**Finding the pressure that gives NbO2 (I4_1/amd) a wanted lattice parameter a**

We want the lattice parameter a of NbO2 (I4_1/amd) to be 3.988 Å, within 0.002 Å, and vary the pressure to get there. The calculations use PET-OMAD-S in UPET. The available settings are 0, 3, 6 and 9 GPa. Runs at other values are not possible.

A first calculation at 9 GPa gives 3.977 Å. The value so far is too low. Since pressure usually shortens the lattice parameters, the next setting should lie on the side that corrects this, so the next run uses 3 GPa. It gives 4.002 Å. A straight line through the last two runs reaches the target at about 6.4 GPa. The nearest available setting is 6 GPa, which gives 3.989 Å. With this, the target 3.988 Å is met within the tolerance. The search is complete.

All runs from this search are collected below in the order they were carried out.

| pressure (GPa) | a (Å) |
|---|---|
| 9 | 3.977 |
| 3 | 4.002 |
| 6 | 3.989 |